### Pressure needed for the target lattice parameter a of ZnO (wurtzite)

The task is to find the pressure giving ZnO (wurtzite) a lattice parameter a of 3.1848 Å, to within 0.0020 Å. Runs are done with Tersoff in LAMMPS 22 Jul 2025. At present, runs can be done only at 0, 2.5, 5 and 7.5 GPa.

At 0 GPa, the first run gives 3.2189 Å.

The value so far is too high. Since pressure usually shortens the lattice parameters, the next run used 5 GPa, which gave 3.1847 Å. This is within tolerance of the target, so the search ends.